### Finding the pressure that gives KLiSe (P4/nmm) a wanted isotopically pure lattice thermal conductivity at 300 K

Question: what pressure gives KLiSe (P4/nmm) an isotopically pure lattice thermal conductivity at 300 K of 7.4 W/(m K), within 0.2 W/(m K)? Runs at several settings with PET-OMat-S+D3(BJ) in UPET 0.3.1 answer it. Only the following settings can be run: 0, 1.5, 3 and 4.5 GPa.

At 0 GPa the result is 4.6 W/(m K).

First run: extreme setting, value too low. Only the settings on one side remain, so 1.5 GPa comes next. Result: 6.1 W/(m K).

A straight line through the last two runs reaches the target at about 2.8 GPa. The nearest available setting is 3 GPa, which gives 7.5 W/(m K).

This is within the tolerance, so the search stops here.